For Si (diamond), the thickness of a hydrogen-capped film with (001) faces is to be found at which the ionisation energy equals 5.35 eV within 0.03 eV. Runs are made with SCAN in VASP. The geometries used here had been relaxed with PBE. No settings other than 4.1, 6.8, 9.6 and 12.3 Å are available for runs.

The initial run is carried out at 6.8 Å and gives 5.54 eV. The value is above the target, and the direction of change is not yet known, so 4.1 Å is tried next. It gives 5.91 eV. Since the last step increased the distance to the target, the search is turned to 9.6 Å, where 5.34 eV is obtained. The tolerance is met, and no further runs are needed. In all, three runs were made.